One at a time, candidates from 11 crystals with the Heusler structure that contain molybdenum are calculated with MACE-MPA-0 in MACE 0.3.16 until one shows a transverse speed of sound of 1.707 km/s, within 0.050 km/s.

The table below lists the volume per atom of each candidate, taken from calculations made earlier.

\begin{tabular}{lr}
\hline
candidate & volume per atom (Å³) \\
\hline
TaNbMo2 & 16.9 \\
AlFe2Mo & 12.6 \\
MnMo2Si & 13.4 \\
TiNbMo2 & 16.6 \\
AlOs2Mo & 14.2 \\
AlRu2Mo & 14.3 \\
NbWMo2 & 16.4 \\
TiTaMo2 & 16.5 \\
ZrNbMo2 & 17.9 \\
Ta2CoMo & 15.5 \\
V2FeMo & 13.2 \\
\hline
\end{tabular}

For crystals with the Heusler structure that contain molybdenum, previous results indicate that the transverse speed of sound is mostly lower where the volume per atom is larger. The search uses this to select candidates. V2FeMo is taken first, with a result of 3.354 km/s. The value exceeds the target, so the search moves to a larger volume per atom, taking TaNbMo2 (16.9 Å³). Its result is 2.566 km/s. Too high a result calls for a larger volume per atom. The choice falls on ZrNbMo2, whose volume per atom is 17.9 Å³, and it gives 1.692 km/s. This crystal is therefore the one sought, and the search ends.